## Picking one of the crystals of space group P3m1 by its maximum zone-centre phonon frequency without LO shift

The goal is a maximum zone-centre phonon frequency without LO shift of 387.68 cm⁻¹, within 9.00 cm⁻¹. The candidates are 10 crystals of space group P3m1. We calculate them one after the other with optB88-vdW, using CP2K.

For each candidate, the mean nearest-neighbour distance is known from earlier work. Here are the values.

| candidate | mean nearest-neighbour distance (Å) |
|---|---|
| In2PN | 2.3071 |
| Li2BrCl | 2.4058 |
| Zn3HgSeS3 | 2.4100 |
| Pt4Se5S3 | 2.4981 |
| Ge5Se7S3 | 2.5689 |
| Al2PN | 2.0358 |
| HfSnSe2S2 | 2.6582 |
| WTeS | 2.5511 |
| Ga2PN | 2.0991 |
| ZnCdAsCl | 2.5643 |

Which candidate comes next? For crystals of space group P3m1, earlier results help. A larger mean nearest-neighbour distance there mostly means a lower maximum zone-centre phonon frequency without LO shift.

For Ge5Se7S3, the first candidate, the maximum zone-centre phonon frequency without LO shift is 334.80 cm⁻¹.

Too low. We move to a smaller mean nearest-neighbour distance and choose Pt4Se5S3, whose mean nearest-neighbour distance is 2.4981 Å. The result is 319.07 cm⁻¹.

Against the rule of thumb, Pt4Se5S3 moves us away from the target. The mean nearest-neighbour distance is clearly not all that counts. The search continues. A smaller mean nearest-neighbour distance should raise the value, so we try Li2BrCl (2.4058 Å) and find 383.74 cm⁻¹.

This matches the target of 387.68 cm⁻¹. The search ends here.